For Ba2CaMoO6 (Fm-3m), which share of Ba replaced by Sr gives a density of 5.24 g/cm³, within 0.04 g/cm³? We answer this with calculations in VASP 6.6.1, using r2SCAN. Calculations can be run only at the following settings: 0, 25, 50, 75 and 100 %.

We begin at 25 %, which gives 5.46 g/cm³. This is above the target. With only one result, the direction is not yet known, so a second run at 75 % is needed. It yields 5.02 g/cm³. A straight line through the last two runs reaches the target at about 50 %. The nearest available setting is 50 %, which gives 5.24 g/cm³. Since this is close enough to 5.24 g/cm³, the search ends at this point.